Density of SiC (P3m1) as a function of biaxial strain in the (10-10) plane

Which biaxial strain in the (10-10) plane brings the density of SiC (P3m1) to 3.13 g/cm³, within 0.02 g/cm³? PET-OMAD-S calculations in UPET are made at several settings to find out. The available settings are limited to -3, -1.5, 0, +1.5 and +3 %.

The first run, at 0 %, gives 3.22 g/cm³. It is known that stretching a crystal usually lowers its density. The value so far being too high, +1.5 % was chosen next and gave 3.14 g/cm³. This meets the target of 3.13 g/cm³ within the tolerance, and the search stops after two runs.